**Solving for the share of N replaced by C at which Hf2Ti2NbN5 (Imm2) reaches a target lattice parameter a**

Task: find the share of N replaced by C that brings the lattice parameter a of Hf2Ti2NbN5 (Imm2) to 3.127 Å. The result may deviate by 0.003 Å. We compute with PBEsol in the unnamed plane-wave code. The available settings are 0, 40, 60, 80 and 100 %. No others can be used.

First run: at 40 %, the value is 3.119 Å. This is too low. One run does not show which way to go. A second run at 80 % gives 3.150 Å. Between 40 % and 80 %, the value passes the target. So we run at 60 %. This gives 3.126 Å. That lies within the tolerance. The search took three runs. An interpolation between the runs puts exactly 3.127 Å at about 60.8 %.